Which biaxial strain in the (0001) plane gives Mo4Se3S5 (P3m1) a band gap of 0.29 eV, within 0.01 eV? Calculations with PBE+D3(BJ) in VASP will tell us. Here the choice is fixed in advance: a run is possible at -2.4, -1.2, 0, +1.2 and +2.4 % and at no other setting.

We start at +2.4 % and get 0.23 eV. Look at where we started: an end of the range, and the value was already too low. Only one direction is left, so we go to +1.2 %, which gives 0.29 eV. Close enough to 0.29 eV, and the search ends after two runs.